In this section I look for the pressure that brings the maximum zone-centre phonon frequency without LO shift of CdCu2SiSe2S2 (Fmm2) to 472 cm⁻¹, within 1 cm⁻¹, with calculations done in the unnamed code at the PBEsol level. Only the settings 0, 0.5, 1 and 2 GPa were available for the runs.

At 0.5 GPa, the first calculation gives 461 cm⁻¹. Since the value is too low and a single run cannot tell which direction to move in, a second run at 2 GPa was needed, and it gives 472 cm⁻¹. This is close enough to the target of 472 cm⁻¹, so the search ended after two runs.